## A target electronic permittivity among crystals that contain boron

Which of 12 crystals that contain boron reaches an electronic permittivity of 9.595, within 0.300? r2SCAN calculations in the unnamed plane-wave code test one candidate at a time. The table lists the band gap of each candidate, as known from earlier calculations.

| candidate | band gap (eV) |
|---|---|
| AlBO3 (R-3c) | 6.9 |
| BSb (zinc blende) | 0.9 |
| TaBO4 (I4_1/amd) | 4.0 |
| B2AsN (Cm) | 2.2 |
| SiBPN4 (R3) | 4.8 |
| Al2GaB3N6 (P3m1) | 4.2 |
| ScAlB2N4 (Pm) | 2.6 |
| LiMg4B3N6 (Im-3m) | 1.9 |
| Al3BP4 (P-43m) | 1.3 |
| Ca2LiMg2B3N6 (Fmmm) | 2.6 |
| LiSiBO4 (I-4) | 7.4 |
| YGa2BN4 (P3m1) | 2.1 |

The choice is guided by earlier results for crystals that contain boron: a larger band gap has mostly come with a lower electronic permittivity.

LiSiBO4 comes first. Its electronic permittivity is 2.609. Since the result falls short of the target, the next candidate is chosen with a smaller band gap. This is YGa2BN4, with a band gap of 2.1 eV, and its calculation yields 6.624. To go up, the next choice is BSb, whose band gap of 0.9 eV is smaller. It gives 10.819. Linear estimate: a band gap of about 1.3 eV. Nearest remaining candidate Al3BP4 (1.3 eV), result 8.331. Search closed without a match. The results so far and the search rule place the wanted crystal at a band gap between 0.9 eV and 1.3 eV, but none of the untried candidates falls in that range. The closest result was that of BSb, at 10.819.